MgIn2 (C2/m): reaching a set density of states near the Fermi level by adjusting thickness of a film with (010) faces

The aim of this search is the thickness of a film with (010) faces that brings the density of states near the Fermi level of MgIn2 (C2/m) to 0.68 states/eV per atom within 0.01 states/eV per atom. All runs use r2SCAN+D3(BJ) in VASP 6.6.1. I did not relax the structures in this step. They come from an earlier relaxation with PBEsol. For this question I am limited to the settings 4.3, 6.5, 8.7 and 10.8 Å, and I cannot place runs between them.

I started at 10.8 Å, which gives 0.41 states/eV per atom.

First run: extreme setting, value too low. Remaining settings lie on one side. Run at 6.5 Å gives 0.52 states/eV per atom.

The direction was right, but the step was too short. The next run, further on at 4.3 Å, gives 0.68 states/eV per atom.

This result lies within the tolerance, and I ended the search at this point.